The volume per atom of crystals of three elements and the choice of a candidate

This search covers 11 crystals of three elements. The target is a volume per atom of 12.7 Å³, within 0.6 Å³, calculated with PBE in VASP 6.6.1 for one candidate at a time. The mean atomic mass is already known for each candidate and is listed below.

| candidate | mean atomic mass (u) |
|---|---|
| LuZn8Fe4 (Fmm2) | 71 |
| Au8SbAs3 (Amm2) | 160 |
| Pr8MnFe3 (P6_3mc) | 112 |
| Zn2Ga2O5 (P6_3/mmc) | 39 |
| VMoSe4 (Cmmm) | 77 |
| CaFe4P2 (P4_2/mnm) | 46 |
| Li3CuO3 (P4_2/mnm) | 19 |
| Si7Ge2Sn (R3m) | 46 |
| ZnCd2Se3 (P3m1) | 88 |
| Zn3TeSe2 (Imm2) | 80 |
| Tm2Al2Co15 (R-3m) | 67 |

For crystals of three elements, previous results indicate that the volume per atom is mostly larger where the mean atomic mass is higher. Candidates are chosen accordingly.

First, LuZn8Fe4 is calculated, giving 14.6 Å³.

As the value is above the target, Tm2Al2Co15 is tried next, having a lower mean atomic mass (67 u). It yields 12.7 Å³.

This crystal fulfils the requirement. No further candidates are examined.